For TiGa (P4/mmm), the volume per atom depends on the strain along [001] under uniaxial stress. Using MACE-MPA-0 in MACE, we search for the strain along [001] under uniaxial stress that gives 15.80 Å³, within 0.01 Å³. Consider only -2.4, -1.2, 0, +1.2 and +2.4 %, since runs at any other setting are not possible here.

At -1.2 %, the calculation yields 15.66 Å³. The current result is too low. It is known that stretching a crystal usually gives it more volume. The search therefore moves to 0 %, which gives 15.71 Å³. Drawing a straight line through the last two results puts the target near +2.2 %. The closest setting available is +2.4 %. It gives 15.80 Å³. The tolerance is satisfied, and the search is complete.

The complete sequence of runs is summarized below.

\begin{tabular}{lr}
\hline
strain (\%) & volume per atom (Å³) \\
\hline
-1.2 & 15.66 \\
0 & 15.71 \\
2.4 & 15.80 \\
\hline
\end{tabular}